The shear strain between [001] and [010] is varied until the mean nearest-neighbour distance of SiGe3O8 (P2) equals 1.832 Å to within 0.001 Å. Each run is a calculation with PET-OMat-S+D3(BJ) in UPET. Runs can be carried out at 0, +1.5, +3 and +4.5 % only.

The first run, at +1.5 %, gives 1.830 Å. The value falls short of the target, but one run alone does not indicate the direction of change. A second calculation at +4.5 % gives 1.823 Å. From the last two points, a linear estimate puts the target at roughly +0.6 %. Using 0 %, the nearest available setting, the calculation gives 1.832 Å. This result is within the tolerance, and the search ends after three runs.

The runs described above are listed below in the order in which they were performed.

```json
[
  {"strain (%)": 1.5, "mean nearest-neighbour distance (Å)": 1.830},
  {"strain (%)": 4.5, "mean nearest-neighbour distance (Å)": 1.823},
  {"strain (%)": 0, "mean nearest-neighbour distance (Å)": 1.832}
]
```